From a set of 12 crystals that contain tellurium, a crystal with a maximum atomic spin moment of 3.1 μB, allowing a deviation of 0.1 μB, is to be found. Each candidate is calculated individually in VASP at the PBE+D3(BJ) level. The following table lists the volume per atom of every candidate, as known from earlier calculations.

```
candidate   structure  volume per atom (Å³)
Mn2Sb2Te5       P-3m1                  27.5
ReSnTe2S2       P-6m2                  22.8
Re4TeSe3S4       P3m1                  18.7
Cr2SiGeTe6         R3                  26.4
VInTe4          P-6m2                  26.9
MnBiSbTe4         R3m                  29.8
VWTe2Se2         P3m1                  21.7
Fe4Te3Se         P4mm                  19.6
NbVTe4          P-6m2                  24.8
VInTe2Se2       P-6m2                  23.9
VPt2Te2Se4      P-3m1                  21.6
VSbTe4       P6_3/mmc                  27.0
```

Earlier results for crystals that contain tellurium show that those with a larger volume per atom mostly have a larger maximum atomic spin moment. This is used to guide the choice of candidates.

1. As the first candidate, VWTe2Se2 is calculated, and its maximum atomic spin moment comes out as 0.8 μB.
2. This result is below the target, so a crystal with a larger volume per atom is taken next: Mn2Sb2Te5, whose volume per atom is 27.5 Å³. It gives 4.1 μB.
3. A linear estimate from the last two results places the target near a volume per atom of 25.7 Å³. The closest remaining candidate is Cr2SiGeTe6, at 26.4 Å³, which yields 3.0 μB.

This crystal is therefore accepted as the one looked for, and the search is concluded.